**Adjusting the density of Mg2SiGeO6 (Cc) by share of Mg replaced by Zn**

The question for Mg2SiGeO6 (Cc) is at which share of Mg replaced by Zn its density reaches 4.10 g/cm³, within 0.03 g/cm³. We answer it with MACE-MPA-0+D3(BJ) calculations in MACE. We cannot choose the setting freely, because runs are possible only at 0, 25, 50 and 75 %.

The search begins at 75 %, where the value is 4.48 g/cm³. Since the first run, made at the end of the range, gave a value that was too high, every setting that could lower it lies on the same side. We take 50 % next and find 4.24 g/cm³.

A straight line through the last two runs reaches the target at about 35 %. The nearest setting available is 25 %, which gives 4.11 g/cm³. The result therefore meets the target of 4.10 g/cm³ within the tolerance, and we end the search.